### Searching zinc-doped crystals for a target maximum gap near the Fermi level

Target: a maximum gap near the Fermi level of 0.69 eV, within 0.10 eV, from a pool of 11 zinc-doped crystals. Each run covers one candidate, using PBEsol in Quantum ESPRESSO. Below, each candidate is listed with its change in volume per atom from earlier calculations.

```
candidate	crystal structure	defect	change in volume (%)
GaIn2P3	P3m1	Zn-doped, cell of 24 atoms	-2.5
Li4CrMoO8	Amm2	Zn-doped, cell of 28 atoms	0.7
LiAlO2	P4_12_12	Zn-doped, cell of 32 atoms	2.9
Cs2YAgCl6	Fm-3m	Zn-doped, cell of 40 atoms	0.1
YAlIn2N4	Pm	Zn-doped, cell of 32 atoms	-2.3
Li2AlGaO4	C2/m	Zn-doped, cell of 32 atoms	0.1
MgMnO3	R-3	Zn-doped, cell of 40 atoms	0.1
MgCr2O4	I4_1/amd	Zn-doped, cell of 28 atoms	-0.2
Li2TaNbO6	R3	Zn-doped, cell of 40 atoms	1.0
ScAl2GaN4	P3m1	Zn-doped, cell of 32 atoms	0.6
AlGa2As2P	I-4m2	Zn-doped, cell of 30 atoms	-0.3
```

Among zinc-doped crystals, a larger change in volume per atom has mostly gone with a larger maximum gap near the Fermi level in earlier results, and the search uses this as a guide.

First up is Zn-doped ScAl2GaN4: 2.67 eV. Above target, so we choose a smaller change in volume per atom. Zn-doped YAlIn2N4 (-2.3 %) gives 0.92 eV. With the result too high, we turn to Zn-doped GaIn2P3, which has a smaller change in volume per atom (-2.5 %). Result: 0.64 eV. This crystal is the one sought, so the search ends after three runs.